The task: find, among 11 point defects in crystals that contain molybdenum, a crystal whose change in volume per atom is −1.1 % within 0.2 %. We run rev-vdW-DF2 in VASP 6.6.1, one candidate at a time. Here is the distance to the site's neighbours of each candidate, as found in earlier calculations.

```
candidate	crystal structure	defect	mean distance to neighbours (Å)
Mo4Te5S3	Cm	I-doped, cell of 24 atoms	2.7955
WMoTeSe3	P3m1	Cr-doped, cell of 24 atoms	2.4766
WMo3Te7S	P3m1	11.1% Bi	3.0352
NbW2MoS8	Pmm2	Fe-doped, cell of 24 atoms	2.3443
CrMoSe2S2	P3m1	12.5% P	2.4133
MoTeSe	P3m1	25% Nb	2.6074
WMoTe3S	P-3m1	Sb-doped, cell of 36 atoms	2.7799
WMoTe2S2	P-6m2	Nb-doped, cell of 24 atoms	2.7515
TiMoTe2S2	P-6m2	P-doped, cell of 24 atoms	2.4677
MoSe2	P6_3/mmc	12.5% In	2.7004
WMoTe3Se	P3m1	S-doped, cell of 24 atoms	2.4434
```

Earlier results for point defects in crystals that contain molybdenum show that those with a larger distance to the site's neighbours mostly have a larger change in volume per atom. We use this to choose the next candidate.

1. We start with Nb-doped WMoTe2S2: 0.2 %.
2. Above the target, so a smaller distance to the site's neighbours is next: MoTeSe with 25% Nb with 2.6074 Å. Result: 1.3 %.
3. Against the rule of thumb, MoTeSe with 25% Nb landed further from the target. The distance to the site's neighbours clearly is not the whole story, so we keep going. Since that is too high, we choose Fe-doped NbW2MoS8, with a smaller distance to the site's neighbours of 2.3443 Å, and obtain −1.2 %.

The search stops with this crystal, since it is the one we were looking for.